The question is at which strain along [111] under uniaxial stress the volume per atom of BaSe (rock salt) reaches 35.13 Å³, within 0.02 Å³. Calculations with PBEsol in GPAW 26.7.0 provide the answer. Calculations are available only at -3, -2, -1 and 0 %, so the search is confined to these settings.

Starting at 0 %, the calculation gives 35.37 Å³. It is known that stretching a crystal usually gives it more volume. As the result so far was too high, the search continued with -2 %, yielding 35.13 Å³. This lies within the tolerance, and the search ended there.